## Selecting from films that contain cobalt by density of states near the Fermi level

Which of 14 films that contain cobalt has a density of states near the Fermi level of 0.56 states/eV per atom, within 0.03 states/eV per atom? The density of states near the Fermi level is calculated with PBE in VASP 6.6.1, one candidate at a time. Known mean nearest-neighbour distance of the candidates, from earlier calculations, is listed below.

```
candidate        crystal structure                     film  mean nearest-neighbour distance (Å)
FeCoRu(001)                      –  12 Å, Ru at the surface                                2.451
Al2CoRu(110)               Heusler                   10.4 Å                                2.517
Co2NiIr(110)                  Pmmm                    6.3 Å                                2.494
CoAuSi4(11-20)                R-3m                    7.8 Å                                2.320
CoNiCu(110)                   I4mm                    7.1 Å                                2.423
CoPdO2(11-20)                 R-3m                    7.2 Å                                1.902
CoIrRu2(100)                I4/mmm                    5.6 Å                                2.566
Sc2Co(101)                  I4/mcm                    4.2 Å                                2.426
CoPtO2(11-20)                 R-3m                    4.3 Å                                1.888
FeCoNi2(110)                  Pmm2                    8.1 Å                                2.440
Al2CoPtRu2(110)               P4mm                    8.2 Å                                2.480
CoPt(11-20)                   R-3m                    5.4 Å                                2.505
Fe2CoRh(001)                  Cmcm                    4.1 Å                                2.409
CoMoSi(110)           half-Heusler                    3.9 Å                                2.269
```

Earlier results show a pattern for films that contain cobalt. Those with a larger mean nearest-neighbour distance mostly also have a higher density of states near the Fermi level, which guides the next pick. Calculated first, FeCoRu(001) has a density of states near the Fermi level of 1.42 states/eV per atom. That is too high, so a crystal with a smaller mean nearest-neighbour distance is next: CoPdO2(11-20), at 1.902 Å. It gives 0.57 states/eV per atom. This crystal is the one looked for, found after two runs.